Finding the biaxial strain in the (100) plane that gives ZrHf3Se8 (C2/m) a chosen mean nearest-neighbour distance

Using r2SCAN+D3(BJ) in VASP 6.6.1, we vary the biaxial strain in the (100) plane for ZrHf3Se8 (C2/m) until its mean nearest-neighbour distance comes to 2.665 Å, within 0.002 Å. The set of possible settings is limited to -2, -1, 0, +1 and +2 %.

At +2 %, the first result is 2.680 Å.

The current result is too high. We know that stretching a crystal usually moves its atoms apart, so we move to 0 %, and the value there is 2.664 Å.

The run at 0 % gives 2.664 Å, which meets the target of 2.665 Å. This took two runs.

An interpolation between the runs puts the exact value of 2.665 Å at about +0.12 %.